# Choosing the biaxial strain in the (0001) plane at which AlN (wurtzite) attains a required mean nearest-neighbour distance

At which biaxial strain in the (0001) plane does the mean nearest-neighbour distance of AlN (wurtzite) reach 1.9049 Å, to within 0.0020 Å? Calculations with PBEsol in VASP are used to find out. A run may be requested at -1.2, 0, +1.2 and +2.4 %, but not at any other setting.

Starting at 0 %, we obtain 1.8915 Å. So far the result is too low. Given that stretching a crystal usually moves its atoms apart, the setting on the side indicated is +1.2 %, and it yields 1.9052 Å.

The value lies inside the tolerance, so the search finishes with two runs. An interpolation between the runs puts the point of exactly 1.9049 Å at roughly +1.17 %.